### Search for a target mean nearest-neighbour distance among crystals of space group Pm

This section searches 17 crystals of space group Pm for one whose mean nearest-neighbour distance is 2.608 Å, within 0.020 Å. Each candidate is calculated separately with PET-OMat-S in UPET 0.3.1. The mean atomic mass of each candidate is already known and is listed below.

\begin{tabular}{lr}
\hline
candidate & mean atomic mass (u) \\
\hline
Hf2TiSi4Ge & 73.73 \\
Si4Ge6SnPb & 72.84 \\
Si4GeSnN8 & 29.70 \\
GePb3C2 & 119.71 \\
Ti3CoSi4 & 39.36 \\
Al2GaInSb3As & 84.84 \\
Al3Ga4InSb8 & 90.55 \\
Ni2Pt2SiGe3 & 94.19 \\
FeMoBiP & 97.94 \\
FeNiP & 48.50 \\
Ni5Pd2PtSi8 & 57.88 \\
ZrHf3Si4 & 92.38 \\
TiNb5W2C4 & 77.34 \\
Ni2PdPtSi4 & 66.40 \\
Mg2Zn2Te2SeS & 68.20 \\
AlGa2As2N & 55.05 \\
Ni3Au3Sn2 & 125.55 \\
\hline
\end{tabular}

Among crystals of space group Pm, earlier calculations indicate that those with a higher mean atomic mass generally also have a larger mean nearest-neighbour distance, and the selection was made on this basis.

The first calculation, for Al3Ga4InSb8, yields a mean nearest-neighbour distance of 2.700 Å. To lower the result, a candidate with a lower mean atomic mass is selected: TiNb5W2C4 (77.34 u), giving 2.158 Å. A linear estimate based on the two most recent results suggests a mean atomic mass near 88.31 u. Calculated next is Al2GaInSb3As, the nearest remaining at 84.84 u, giving 2.618 Å. As the result lies within the tolerance, the search ended with this crystal.